Matching a prescribed maximum zone-centre phonon frequency without LO shift within a set of crystals of space group I-42m

The aim is a maximum zone-centre phonon frequency without LO shift of 376.18 cm⁻¹ (within 20.00 cm⁻¹) among 11 crystals of space group I-42m. PET-OMat-S calculations in UPET 0.3.1 treat one candidate at a time.

Earlier calculations give the volume per atom of each candidate, as listed below.

<table>
<tr><th>candidate</th><th>volume per atom (Å³)</th></tr>
<tr><td>Mg2GaCuSe4</td><td>24.69</td></tr>
<tr><td>Li3PO4</td><td>9.88</td></tr>
<tr><td>ZnAu2SnS4</td><td>23.28</td></tr>
<tr><td>BeCd3O4</td><td>13.71</td></tr>
<tr><td>HfNb3S8</td><td>19.53</td></tr>
<tr><td>ZnAu2SnTe4</td><td>32.66</td></tr>
<tr><td>Mg3BeO4</td><td>10.77</td></tr>
<tr><td>BeAl2SiP4</td><td>18.87</td></tr>
<tr><td>ZnAu2SnSe4</td><td>27.00</td></tr>
<tr><td>B4AsP3</td><td>12.27</td></tr>
<tr><td>NaLaHf2O6</td><td>13.47</td></tr>
</table>

The choice of candidates relies on a trend from earlier results for crystals of space group I-42m: a larger volume per atom mostly goes with a lower maximum zone-centre phonon frequency without LO shift. Starting with Li3PO4 yields 963.77 cm⁻¹. Next is ZnAu2SnSe4, whose volume per atom of 27.00 Å³ is larger. Its result is 192.93 cm⁻¹. Following a straight line through the last two results points to a volume per atom of roughly 22.93 Å³. The nearest candidate, ZnAu2SnS4 with 23.28 Å³, gives 288.31 cm⁻¹. A straight line through the last two results puts the target at a volume per atom of about 19.85 Å³. Closest among those left is HfNb3S8 (19.53 Å³), which gives 382.62 cm⁻¹. This crystal is the one sought, and the search ends after four runs.